This part asks at which strain along [001] under uniaxial stress the volume per atom of HfPtS4 (P2/m) comes to 19.858 Å³, with a tolerance of 0.020 Å³. To answer this, calculations were run with MACE-MPA-0+D3(BJ) in MACE. Calculations can only be carried out at the following settings: -1.6, -0.8, 0, +0.8 and +1.6 %.

The value at +1.6 %, the first setting tried, is 20.077 Å³. Because stretching a crystal usually gives it more volume, and the value at this point is too high, it makes sense to move to +0.8 %. This run gave 20.005 Å³.

A linear estimate from the last two runs gives about −0.83 %. The next run is therefore made at −0.8 %, the nearest available setting, and gives 19.845 Å³. This is within the tolerance of the target, so the search ends here.